Biaxial strain in the (001) plane needed to reach a target band gap for TaCuS3 (Pnma)

Goal: find the biaxial strain in the (001) plane at which TaCuS3 (Pnma) has a band gap of 0.160 eV within 0.020 eV, using PBEsol calculations in SIESTA. Runs are possible only at -2, -1, 0, +1 and +2 %.

The search begins at 0 %, with a result of 0.372 eV. One point cannot show which way lowers the value, so a second run is made at -2 %: 0.171 eV. The target of 0.160 eV is met within the tolerance, and the search is complete after two runs.